### Finding a target band gap among crystals that contain gallium

The question here was which of the 10 crystals that contain gallium reaches a band gap of 1.491 eV to within 0.090 eV. I used PBE in Quantum ESPRESSO 7.5 and calculated the candidates one after the other. The following table shows the formation energy of the candidates, as known from earlier calculations.

```
candidate    structure  formation energy (eV/atom)
Al3GaO6            R-3                     −2.6707
GaSn2N        P6_3/mmc                      0.3372
AlGa2B2P5          R3m                     −0.2212
GaTlBi2         P4/mmm                      0.0660
GaInN2          Pna2_1                     −0.1729
AlGa4SbN6         P3m1                     −0.3208
Ga4In2As3N3         Cm                     −0.0720
Al4GaAs2P3        Imm2                     −0.5355
GaInSbP          I-4m2                     −0.1531
MgGa4CdO8        F-43m                     −1.8479
```

For crystals that contain gallium, earlier results suggest that the band gap is mostly smaller when the formation energy is higher. I used this rule to pick candidates. The search started with MgGa4CdO8, whose band gap turned out to be 2.188 eV. This was too high, so I chose a crystal with a higher formation energy next: Al4GaAs2P3, whose formation energy is −0.5355 eV/atom. It gave 1.447 eV. That meets the target of 1.491 eV within the tolerance, so this is the crystal I wanted, found after two runs.